Goal: the biaxial strain in the (0001) plane at which the density of ZrWS4 (P-6m2) reaches 5.611 g/cm³, within 0.020 g/cm³. Calculations with PBE+D3(BJ) in GPAW answer this. Calculations can be run at -2, -1, 0, +1 and +2 % and at no other settings.

Run 1 at 0 % gives 5.786 g/cm³. It is known that stretching a crystal usually lowers its density. With the value too high, the next setting is +1 %, and it gives 5.694 g/cm³. A straight line through the last two runs reaches the target at about +1.9 %. The nearest available setting, +2 %, gives 5.601 g/cm³. This meets the target: +2 %, with 5.601 g/cm³, after three runs.